HSE06@PBE calculations in GPAW 26.7.0 are used to find the strain along [0001] under uniaxial stress at which Cd3SeS2 (P3m1) has a band gap of 1.43 eV, to within 0.01 eV. Structures were relaxed beforehand with PBEsol. Only the settings -1, 0, +1 and +2 % are open for runs.

The first run, at 0 %, gives 1.47 eV. Above target. To find the direction, a second run at +2 %: 1.39 eV. A straight line through the last two runs reaches the target at about +1.0 %. Nearest available setting: +1 %, giving 1.43 eV. That is near enough to 1.43 eV, so the search ends after three runs.